The search covers 11 crystals of four elements and looks for an effective electron mass of 0.667 mₑ within 0.020 mₑ. Each candidate is calculated in turn with PBEsol in CP2K. The following band gaps come from earlier calculations on the candidates.

| candidate | structure | band gap (eV) |
|---|---|---|
| ZrTiGe2O6 | P4/mmm | 1.08 |
| KLiSn4Cl10 | I422 | 2.71 |
| KLaTiO4 | I4mm | 1.94 |
| Cs2NaYCl6 | Fm-3m | 5.10 |
| Al2Ag2SeS3 | C2 | 1.50 |
| ZnCdSi2Se6 | R3 | 0.37 |
| Si2GeSnO8 | Imm2 | 2.10 |
| Rb2SnPbCl6 | P4/m | 1.57 |
| CaSc2HfO6 | P4/mmm | 1.72 |
| SrGeCO | P3m1 | 0.82 |
| Y2GaInN4 | R3m | 0.97 |

Earlier results for crystals of four elements indicate that those with a larger band gap mostly have a larger effective electron mass, and the search uses this.

Starting with CaSc2HfO6, the result is 0.568 mₑ. The result lies below the target, so the search moves to a larger band gap. KLaTiO4, at 1.94 eV, gives 0.680 mₑ. The search stops here, since this crystal matches 0.667 mₑ.